Search among crystals of three elements for a prescribed transverse speed of sound

Target: a transverse speed of sound of 3.576 km/s within 0.080 km/s, among 13 crystals of three elements. Each candidate was calculated individually with PET-OMat-S+D3(BJ) using UPET 0.3.1. For each candidate, the volume per atom is available from earlier calculations and is given in the following table.

<table>
<tr><th>candidate</th><th>structure</th><th>volume per atom (Å³)</th></tr>
<tr><td>Lu2HgS4</td><td>spinel</td><td>23.9</td></tr>
<tr><td>Cd4SnS6</td><td>Cc</td><td>24.4</td></tr>
<tr><td>HfPtGe</td><td>half-Heusler</td><td>19.1</td></tr>
<tr><td>LaScO3</td><td>P-6m2</td><td>18.6</td></tr>
<tr><td>GaInS3</td><td>Cc</td><td>23.6</td></tr>
<tr><td>Al3SbAs2</td><td>P3m1</td><td>24.8</td></tr>
<tr><td>Mg8Te7Se</td><td>Pmm2</td><td>32.0</td></tr>
<tr><td>Sc5AlN6</td><td>P2/m</td><td>10.8</td></tr>
<tr><td>Al7Sb3As4</td><td>R3m</td><td>25.4</td></tr>
<tr><td>Hg2SeS</td><td>Pmc2_1</td><td>27.7</td></tr>
<tr><td>ZnHg2Se3</td><td>I-4m2</td><td>27.1</td></tr>
<tr><td>CuInS2</td><td>P-4m2</td><td>20.9</td></tr>
<tr><td>TaV3O10</td><td>P1</td><td>10.9</td></tr>
</table>

The choice of candidates relied on earlier results for crystals of three elements, in which the transverse speed of sound is mostly lower where the volume per atom is larger. First, Cd4SnS6 was calculated. The result is 1.954 km/s. This is below the target, so a crystal with a smaller volume per atom was chosen next: LaScO3, whose volume per atom is 18.6 Å³. It gives 2.927 km/s. To raise the result, a candidate with a smaller volume per atom was selected: TaV3O10, with 10.9 Å³. It gives 3.552 km/s. With this result within the tolerance, the search is complete. It required three runs.